A search is made among 15 crystals that contain germanium for a minimum direct gap of 1.391 eV, within 0.100 eV. One candidate at a time is calculated, with PBEsol in FLEUR. The geometries used here come from an earlier relaxation with PBE. The mean atomic mass of each candidate is already known and is listed below.

| candidate | mean atomic mass (u) |
|---|---|
| Si7Ge (P-43m) | 33.65 |
| Si3Ge5 (P3m1) | 55.93 |
| HfGe3O8 (Pmmm) | 43.70 |
| Ge2N2O (Cmc2_1) | 37.85 |
| Si3Ge (P-4m2) | 39.22 |
| HfGeO4 (Cmmm) | 52.52 |
| GeSe (R3m) | 75.80 |
| TiGe3O8 (Immm) | 32.81 |
| Si6GeSn (R3m) | 44.98 |
| ZrGeO4 (I-4m2) | 37.98 |
| SiGe2 (C2/m) | 57.78 |
| Cs2GePbI6 (P4/mmm) | 130.71 |
| GeSnO4 (I-4m2) | 42.56 |
| SiGeO4 (P2_1/c) | 27.45 |
| Cu2GeO2 (C2/c) | 46.34 |

Earlier results for crystals that contain germanium show that those with a higher mean atomic mass mostly have a smaller minimum direct gap. This was used to guide the choice.

The first candidate is SiGe2, with a minimum direct gap of 0.652 eV. Below target, so the next candidate has a lower mean atomic mass: ZrGeO4 at 37.98 u, giving 3.099 eV. A straight line through the last two points meets the target at a mean atomic mass of about 51.80 u. HfGeO4 is taken as nearest, at 52.52 u, and gives 1.438 eV. This crystal meets the target. The search was completed in three runs.